My aim was to find the strain along [100] under uniaxial stress for which the density of Si2SnO6 (C2) comes to 3.56 g/cm³ with an accuracy of 0.01 g/cm³. I did this with PBEsol in the unnamed plane-wave code. I could only run the calculations at -3, -1.5, 0, +1.5 and +3 %.

My first run, at 0 %, gave 3.54 g/cm³. Because stretching a crystal usually lowers its density, and my value was too low, I tried −3 % next and obtained 3.59 g/cm³. Using the last two runs for a linear estimate, I expected the target at roughly −1.2 %. At −1.5 %, the closest setting I had, the result was 3.56 g/cm³. The result is within the tolerance, which ended the search after three runs.